This search concerns AlGaIn2N4 (P3m1). We want its mean nearest-neighbour distance to come to 1.988 Å, within 0.001 Å, by choosing the biaxial strain in the (11-20) plane. Each setting is calculated with PET-OMAD-S in UPET 0.3.1. The runs are limited to 0, +0.5, +1 and +1.5 %.

A first run at 0 % gives 1.976 Å. Our value is too low. It is known that stretching a crystal usually moves its atoms apart. This points to +0.5 % as the next setting. With +0.5 %, the value is 1.980 Å.

Draw a straight line through the last two results. It meets the target near +1.50 %. The closest setting we can use is +1.5 %, which gives 1.988 Å. The result agrees with 1.988 Å within the tolerance. The search ends after three runs.